RbKAu2 (Heusler): pressure required for a target minimum optical phonon frequency

For RbKAu2 (Heusler), the pressure giving a minimum optical phonon frequency of 35.8 cm⁻¹ within 0.8 cm⁻¹ is located with PBEsol calculations in GPAW 26.7.0. Computations were restricted to 0, 1, 2, 3 and 4 GPa.

Starting at 0 GPa, the result is 31.7 cm⁻¹. The first run used an extreme setting and gave a value below the target, so only settings on one side remain. The next is 2 GPa, which gives 40.4 cm⁻¹. A straight line through the last two runs reaches the target at about 0.9 GPa. The nearest available setting, 1 GPa, gives 36.3 cm⁻¹. The target of 35.8 cm⁻¹ is thus met within tolerance, after three runs.